Using VASP 6.6.1 with PBEsol, we search for the biaxial strain in the (001) plane giving La3InN (Pm-3m) a maximum zone-centre phonon frequency without LO shift of 338.54 cm⁻¹, within 2.00 cm⁻¹. Runs can only be done at 0, +1.5, +3 and +4.5 %.

First, at 0 %: 313.18 cm⁻¹. Because the first run already sat at one end of the range and came out too low, the search can only move to one side. With +1.5 %, the result is 326.97 cm⁻¹. Linearly, the last two runs point to about +2.8 %. Running at +3 %, the nearest available, yields 337.88 cm⁻¹. Since this falls within the tolerance, no further run is needed.